## Identifying a crystal with a prescribed formation energy among crystals that contain potassium

Among 13 crystals that contain potassium, one with a formation energy of -2.443 eV/atom within 0.100 eV/atom is sought. Candidates are calculated one after the other with SevenNet-0 using SevenNet.

Previous calculations have established the volume per atom of each candidate. The table below presents these values.

| candidate | structure | volume per atom (Å³) |
|---|---|---|
| KScO2 | R-3m | 14.04 |
| CsKBrNO8 | I-4m2 | 17.99 |
| KNbO3 | C2/m | 16.32 |
| K2Li8TaNbO10 | P1 | 11.40 |
| K2CuPbI6 | Fm-3m | 42.77 |
| K4HBr3 | P4/mmm | 35.03 |
| KLaO2 | P6_3/mmc | 22.28 |
| K5AuCO | R3m | 36.06 |
| KYHf2O6 | P4/mmm | 13.74 |
| KAgF3 | I4/mcm | 16.89 |
| KMgZn3AsO3 | Amm2 | 17.96 |
| KBiF6 | P4_2/mcm | 18.88 |
| RbKLa2Sn4O12 | I4/mmm | 13.94 |

Earlier results for crystals that contain potassium show that those with a larger volume per atom mostly also have a higher formation energy. This tendency guides the choice of candidates here.

For KAgF3, the first crystal considered, the formation energy comes out as -1.832 eV/atom.

This value is too high, so a crystal with a smaller volume per atom is considered next: KYHf2O6, whose volume per atom is 13.74 Å³. It gives -3.227 eV/atom.

A straight line through the last two results places the target at a volume per atom of about 15.51 Å³. Of the remaining candidates, KNbO3 comes nearest, with 16.32 Å³, and it gives -2.398 eV/atom.

The result matches the target of -2.443 eV/atom within the tolerance, so this crystal is identified as the one sought.